## Selection of crystals that contain lead by bulk modulus

Among 9 crystals that contain lead, a crystal with a bulk modulus of 52.1 GPa within 0.9 GPa is sought. The bulk modulus is obtained for one candidate after another from PET-OMAD-S calculations in UPET.

The candidates and their mean nearest-neighbour distance, as obtained in earlier calculations, are listed in the table below.

| candidate | mean nearest-neighbour distance (Å) |
|---|---|
| Pb3SeS2 (Cmcm) | 2.94 |
| Ge4Sn2Pb3C (Imm2) | 2.58 |
| SrCa3Pb12 (Im-3m) | 3.42 |
| Pb4CCl4 (I4/mmm) | 2.79 |
| CdPb5S6 (C2/m) | 2.82 |
| HfPdPb (half-Heusler) | 2.76 |
| Cd3Pb9Te6Se4S2 (C2/m) | 2.99 |
| Y6GaPbBC (P4mm) | 2.62 |
| PbF2 (fluorite) | 2.55 |

Among crystals that contain lead, a larger mean nearest-neighbour distance has in earlier results mostly gone with a lower bulk modulus. The choice of candidates is guided accordingly. For Y6GaPbBC, the first candidate, the calculated bulk modulus is 71.0 GPa. To lower the result, the next crystal has a larger mean nearest-neighbour distance: CdPb5S6, at 2.82 Å. Its calculation gives 56.1 GPa. From a straight line through the previous two results, the target should lie at a mean nearest-neighbour distance of about 2.87 Å. The nearest remaining crystal, Pb3SeS2 at 2.94 Å, gives 51.8 GPa. This is the crystal in question, and no further candidates are examined.